The density of ZrHfTe2Se2 (Pm) was to be brought to 7.20 g/cm³, within 0.01 g/cm³, by choosing the strain along [001] under uniaxial stress. Each run used PBE+D3(BJ) in VASP 6.6.1. Runs were possible only at -2.4, -1.6, -0.8 and 0 %.

A first calculation at 0 % returned 7.13 g/cm³.

It is known that stretching a crystal usually lowers its density. Because the current value was too low, -0.8 % was chosen next. It gave 7.17 g/cm³.

A straight line through the last two runs reached the target at about -1.40 %. The nearest available setting, -1.6 %, gave 7.21 g/cm³.

That met the target of 7.20 g/cm³ within the tolerance, which closed the search.